Search over strain along [100] under uniaxial stress for a target mean nearest-neighbour distance of AlBP2 (P-4m2)

For AlBP2 (P-4m2), the strain along [100] under uniaxial stress is sought at which the mean nearest-neighbour distance equals 2.1125 Å to within 0.0009 Å. The runs were made in UPET with PET-OMAD-S. For this question, results can be obtained at -2, -1, 0, +1 and +2 % only.

A first run was made at 0 %, giving 2.1080 Å.
It is known that stretching a crystal usually moves its atoms apart. As the current value is too low, +2 % is chosen for the next run, and a value of 2.1131 Å is obtained.
This agrees with the target of 2.1125 Å within the tolerance. The search is therefore completed, after two runs.